### Search over biaxial strain in the (110) plane for a target density of Sr2NbRuO6 (P4/mmm)

The target was a density of 6.07 g/cm³, within 0.01 g/cm³, for Sr2NbRuO6 (P4/mmm), to be reached by choosing the biaxial strain in the (110) plane. The calculations were done with PBE in VASP 6.6.1. Runs were possible only at -1.6, -0.8, 0, +0.8 and +1.6 %.

The search began at 0 %, which gave 5.96 g/cm³. The value so far was too low. Since stretching a crystal usually lowers its density, the next run used -0.8 %, which gave 6.01 g/cm³.

From the last two runs, a linear estimate placed the target near -1.76 %. The closest setting that could be used was -1.6 %, where the value was 6.07 g/cm³. Since this lay within the tolerance, the search was complete.